At which strain along [100] under uniaxial stress does the density of states near the Fermi level of TiTa2NbO8 (Immm) come to 0.53 states/eV per atom, within 0.01 states/eV per atom? Calculations with r2SCAN in VASP answer this. The settings that can be run are 0, +1, +2 and +3 %, and nothing in between.

We start at 0 % and obtain 0.50 states/eV per atom. Since the starting setting was an extreme one and its result came out too low, the search can only move in one direction. Trying +1 % gives 0.53 states/eV per atom. That is close enough to 0.53 states/eV per atom to lie within the tolerance, so the search stops after two runs.